Among 12 crystals that contain antimony, we look for a volume per atom of 26.69 Å³ within 0.20 Å³. Candidates are run one after another, with GFN1-xTB in tblite 0.8.0. Each candidate's mean atomic mass is given here:

| candidate | structure | mean atomic mass (u) |
|---|---|---|
| Al3GaSbAs3 | Ima2 | 62 |
| In6SbP5 | P3m1 | 80 |
| Al3Ga3SbAs5 | Cm | 66 |
| Ga5SbP4 | Imm2 | 59 |
| AlGa3SbAs2P | Cm | 67 |
| AlGa3SbAsP2 | R3m | 62 |
| Ga4SbAs2P | P1 | 73 |
| GaIn5SbP5 | Pmm2 | 77 |
| Al6SbAs2P3 | P3m1 | 44 |
| Al10SbAsP8 | Pm | 36 |
| In5SbP4 | Imm2 | 82 |
| Al2Ga2SbAs3 | R3m | 67 |

Among crystals that contain antimony, mean atomic mass and volume per atom mostly rise together: a higher mean atomic mass tends to mean a larger volume per atom. This guides our choice.

First candidate: Ga4SbAs2P, with 24.75 Å³. Since the result is too low, the next candidate has a higher mean atomic mass: In5SbP4, at 82 u, giving 27.82 Å³. The linear estimate is a mean atomic mass of about 79 u. The closest remaining candidate is In6SbP5, at 80 u, which gives 27.69 Å³. Since the result is too high, the next candidate has a lower mean atomic mass: GaIn5SbP5, at 77 u, giving 26.74 Å³. That matches 26.69 Å³. The search ends after four runs.